The biaxial strain in the (0001) plane at which the volume per atom of Zn3GeO4 (R3m) reaches 12.61 Å³, within 0.01 Å³, is determined from calculations with rev-vdW-DF2 in VASP 6.6.1. Runs are possible at 0, +0.5, +1 and +1.5 % only, and no other settings were considered.

A first run at 0 % gives 12.46 Å³. The last value was found to be too low. This points to the side of +0.5 %, because stretching a crystal usually gives it more volume, and a value of 12.53 Å³ was obtained with that setting. A straight line through the last two results reaches the target at about +1.07 %. The nearest available setting, +1 %, gives 12.61 Å³. This result meets the target within the tolerance. The search was accordingly concluded, three runs having been made in all.